Which of 11 crystals that contain aluminium has a band gap of 1.66 eV, within 0.08 eV? We calculate the band gap one candidate at a time with LDA in PySCF. All crystal structures used here come from an earlier relaxation with PBE. For guidance, the known mean atomic mass of every candidate is listed here.

```
candidate     structure  mean atomic mass (u)
AlGaAsN          Pmc2_1                 46.41
InAlN2             P3m1                 42.45
HfAl2SnO6        P4/mmm                 44.72
EuAl2Si2          P-3m1                 52.42
ScAl2GaIn2N6         Cm                 40.19
AlInSbAs         P222_1                 84.62
Al4As3P            Amm2                 45.46
AlGaBi2            P3m1                128.67
Al2InN3          Cmc2_1                 35.13
Al3GaSbAs2P        Amm2                 56.66
YAl2InO6            R32                 35.37
```

Earlier results for crystals that contain aluminium show that those with a higher mean atomic mass mostly have a smaller band gap. This guides the choice of candidates.

A first run on AlInSbAs yields 0.00 eV. Too low. Moving to a lower mean atomic mass, we try Al2InN3 (35.13 u) and get 2.22 eV. A straight line through the last two results puts the target at a mean atomic mass of about 47.61 u. Of the candidates left, AlGaAsN comes nearest with 46.41 u, and it gives 0.00 eV. The linear estimate from the last two results is a mean atomic mass of about 37.98 u. ScAl2GaIn2N6, with 40.19 u, is nearest among those left and gives 1.65 eV. The search is therefore over: this crystal meets 1.66 eV.